# Finding the strain along [111] under uniaxial stress that gives Pb4TeSe3 (Pm-3m) a target mean nearest-neighbour distance

This search asks at which strain along [111] under uniaxial stress the mean nearest-neighbour distance of Pb4TeSe3 (Pm-3m) reaches 3.092 Å, within 0.001 Å. PBEsol calculations in Quantum ESPRESSO answer it. Runs exist only at the following settings: -3.6, -2.4, -1.2 and 0 %.

At 0 %, the first calculation yields 3.096 Å. So far the result is too high. Because stretching a crystal usually moves its atoms apart, the next run uses −1.2 % and obtains 3.092 Å. The result is close enough to the target, and no further run is needed.